We look for the share of Pt replaced by Ir that brings the Young's modulus of Pt (fcc) to 374.7 GPa, with a tolerance of 20.0 GPa. Each run uses PBEsol in Quantum ESPRESSO. For this task, you pick your runs from 0, 25, 50, 75 and 100 % and from nothing else.

A first calculation at 75 % gives 487.5 GPa.

The value is above the target. A single run gives no direction, so you try 100 % next and get 603.7 GPa.

A straight line through the last two runs reaches the target at about 51 %. The nearest available setting is 50 %, which gives 373.2 GPa.

That meets the target within the tolerance. The search ends here, after three runs.